The question is which of 12 films that contain antimony reaches an ionisation energy of 4.623 eV within 0.030 eV. Each candidate gets its own revPBE calculation in GPAW. The crystal structures were relaxed beforehand with PBE, not with the method used here. From earlier calculations I already have the band gap for every candidate, listed below.

| candidate | crystal structure | film | band gap (eV) |
|---|---|---|---|
| GaInSbAs(11-20) | P3m1 | 8.7 Å | 1.0 |
| GaSb(110) | zinc blende | 13.2 Å | 0.5 |
| Ga2SbP(110) | – | 9 Å, P at the surface | 0.4 |
| Sb4Te5Se(010) | C2/m | 4.2 Å | 1.4 |
| CoSbS(001) | P2_13 | 8.8 Å | 0.2 |
| GaAlSb2(11-20) | R3m | 4.4 Å | 1.3 |
| AlGaSbP(11-20) | P3m1 | 6.2 Å | 0.6 |
| Al4Ga2Sb3As3(100) | – | 8 Å, Sb at the surface | 0.6 |
| Ga4SbAsP2(100) | – | 8 Å, Sb at the surface | 1.5 |
| In2SbAs(11-20) | R3m | 9.1 Å | 0.7 |
| Zr2Rh2BiSb(11-20) | R3m | 9.0 Å | 0.2 |
| AlInSbP(11-20) | R3m | 4.3 Å | 1.7 |

I rely on a trend seen in earlier results for films that contain antimony: those with a larger band gap mostly have a higher ionisation energy.

For GaInSbAs(11-20), the first candidate, I get 4.824 eV. That is too high, so I take a crystal with a smaller band gap: In2SbAs(11-20), with 0.7 eV. It gives 4.653 eV. That matches the target of 4.623 eV, so the search ends here after two runs.